Target density of states near the Fermi level: 0.476 states/eV per atom, within 0.040 states/eV per atom. Candidates: 13 crystals of space group C2/m that contain platinum. Calculated one by one, PBE, the unnamed code.

Each candidate already has a calculated volume per atom. The values are below.

```json
[
  {"candidate": "Cd2PdPt", "volume per atom (Å³)": 17.77},
  {"candidate": "Ni3Pt", "volume per atom (Å³)": 12.21},
  {"candidate": "VCrPt4", "volume per atom (Å³)": 14.61},
  {"candidate": "Mg2PdPt", "volume per atom (Å³)": 16.64},
  {"candidate": "Al2Cu2Pt", "volume per atom (Å³)": 13.69},
  {"candidate": "Fe2NiPt", "volume per atom (Å³)": 12.78},
  {"candidate": "In2PdPt", "volume per atom (Å³)": 18.77},
  {"candidate": "Hg2PdPt", "volume per atom (Å³)": 18.60},
  {"candidate": "NiPtW2", "volume per atom (Å³)": 14.78},
  {"candidate": "Ni3Pt2", "volume per atom (Å³)": 12.97},
  {"candidate": "NiPt", "volume per atom (Å³)": 13.45},
  {"candidate": "Hf4CdPt", "volume per atom (Å³)": 20.72},
  {"candidate": "CoNi2Pt", "volume per atom (Å³)": 12.30}
]
```

We pick using a trend seen before in crystals of space group C2/m that contain platinum. Those with a larger volume per atom mostly have a lower density of states near the Fermi level. The trend is not assumed beyond crystals of space group C2/m that contain platinum.

Started with Ni3Pt2. Got 1.453 states/eV per atom. Over target, so larger volume per atom next. Candidate In2PdPt, volume per atom 18.77 Å³. Result: 0.369 states/eV per atom. Linear estimate: volume per atom near 18.20 Å³. Nearest remaining candidate is Hg2PdPt, at 18.60 Å³. Got 0.399 states/eV per atom. Under target, so smaller volume per atom next. Candidate Cd2PdPt, volume per atom 17.77 Å³. Result: 0.460 states/eV per atom. That matches the target of 0.476 states/eV per atom. This is the crystal we looked for.